## Screening of crystals that contain phosphorus for a set shear modulus

The aim is to find, among 13 crystals that contain phosphorus, one with a shear modulus of 22.3 GPa, within 3.0 GPa. Candidates are calculated one at a time with PET-OMAD-S in UPET. The table below lists the formation energy of each candidate, taken from earlier calculations.

```
candidate            formation energy (eV/atom)
Ga2AsP (P-4m2)                           -0.350
B3P2N (Imm2)                             -0.438
Zn3CdP8 (C222)                           -0.148
Al3Ga3Sb5P (P3m1)                        -0.132
SrCuP (P6_3/mmc)                         -0.854
TaNbAsP (Cm)                             -0.869
Al2Ga4PN5 (P3m1)                         -0.732
In2SbP (R-3m)                            -0.013
Ga2PN (R3m)                              -0.253
Ir2P (antifluorite)                      -0.450
Al2Ga3As4P (Cm)                          -0.374
Mg2CdAsP (P3m1)                          -0.438
AlIn5As3P3 (P3m1)                        -0.230
```

For crystals that contain phosphorus, earlier results indicate that the shear modulus is mostly lower where the formation energy is higher, which informs the choice of candidate.

The first candidate is AlIn5As3P3, with a shear modulus of 29.4 GPa.

Al3Ga3Sb5P follows, as its formation energy of -0.132 eV/atom is higher and the last result was too high. The result is 27.2 GPa.

Too high. Next comes In2SbP, whose formation energy is higher at -0.013 eV/atom, and it gives 22.9 GPa.

This is within the tolerance of the target, so this crystal is the one sought.